## Search over biaxial strain in the (0001) plane for a target volume per atom in ZrO (P-62m)

We asked at which biaxial strain in the (0001) plane the volume per atom of ZrO (P-62m) reaches 13.237 Å³, to within 0.010 Å³, and answered this with PET-MAD-S 1.6 calculations in UPET. The setting can take only the values 0, +0.5, +1 and +1.5 %, and no other values were available for the calculations.

The first run, at +0.5 %, gives 13.061 Å³. At this point the value is too low. It is known that stretching a crystal usually gives it more volume. Following this, we chose +1 %, which gives 13.151 Å³. A straight line through the last two runs reaches the target at about +1.48 %. The nearest available setting is +1.5 %, which gives 13.241 Å³. With this, the target of 13.237 Å³ is met within the tolerance, and the search is finished after three runs.

Each run mentioned in the text appears in the table below, arranged in the order of calculation.

| strain (%) | volume per atom (Å³) |
|---|---|
| 0.5 | 13.061 |
| 1 | 13.151 |
| 1.5 | 13.241 |